Among 10 crystals of space group P-6m2, we seek one with a density of 4.12 g/cm³ ± 0.20 g/cm³, computing candidates in turn with TPSS using VASP. Each candidate's mean atomic mass is available beforehand:

| candidate | mean atomic mass (u) |
|---|---|
| Sc2GaInS6 | 46.7 |
| ZrVN2 | 42.5 |
| Al6SiGe | 32.8 |
| NiRu5 | 94.0 |
| In7Sn | 115.3 |
| Sc2GaInO6 | 37.0 |
| Mg2PBr | 39.9 |
| ZrTiN2 | 41.8 |
| In7Sb | 115.7 |
| Sc5InN6 | 35.3 |

Earlier results show that crystals of space group P-6m2 with a higher mean atomic mass mostly have a higher density. The selection follows this trend.

The first candidate, Al6SiGe, gives 3.35 g/cm³. The value is too low. ZrVN2, with a higher mean atomic mass (42.5 u), gives 6.85 g/cm³. A linear estimate places the target near a mean atomic mass of 34.9 u. The closest remaining candidate, Sc5InN6 at 35.3 u, yields 4.25 g/cm³. With this result, the crystal matching 4.12 g/cm³ is found.